Question: which biaxial strain in the (001) plane brings the mean nearest-neighbour distance of BP (zinc blende) to 1.9628 Å, within 0.0020 Å? Method: r2SCAN+D3(BJ)-ATM in the unnamed plane-wave code. Runs are available only at 0, +0.75, +1.5 and +2.25 %.

The first calculation is done at 0 %. It gives 1.9585 Å. The last result was too low. The choice of the next setting follows from the fact that stretching a crystal usually moves its atoms apart. That setting is +0.75 %. It yields 1.9663 Å. The search ends without a match. The target of 1.9628 Å falls between the results for the neighbouring settings 0 % and +0.75 %. Neither result is within the tolerance. The best is +0.75 %, with 1.9663 Å. A straight line between them would reach the target at about +0.41 %.